We search 12 crystals of space group Pm-3m for a density of 11.925 g/cm³, within 0.300 g/cm³. Each candidate is calculated in turn with PET-OMat-S in UPET 0.3.1. We already know the mean atomic mass of every candidate. The values are listed here.

```
candidate,mean atomic mass (u)
Hf3TiN4,79.9
Ir4C,156.2
Al4AsP3,34.5
Fe3SnC,59.7
Zr3TiN4,47.2
GaFe3N,50.3
LiNi3C,39.0
Ti3AlN4,28.3
AlFe3Si,44.5
Gd3AlC,102.1
GaFe3P,53.6
Hg3PbS4,117.2
```

The choice follows a trend seen in earlier results for crystals of space group Pm-3m. Those with a higher mean atomic mass mostly have a higher density.

1. The search begins with Ti3AlN4, which gives a density of 4.995 g/cm³.
2. Too low. The next candidate should have a higher mean atomic mass. Hf3TiN4, at 79.9 u, gives 11.818 g/cm³.

This crystal meets the target of 11.925 g/cm³. No more candidates need testing.